At which thickness of a film with (11-20) faces does the surface energy of Ta2BP (R-3m) come to 2.380 J/m², within 0.007 J/m²? We answer this with SevenNet-0 calculations in SevenNet. We can only run the calculation at 5, 6.7, 8.3 and 10 Å.

At 8.3 Å, the first run gives 2.400 J/m². This is above the target, and one point is not enough to show which way to move. A second run at 10 Å gives 2.382 J/m². This meets the target of 2.380 J/m² within the tolerance, so no further runs are needed.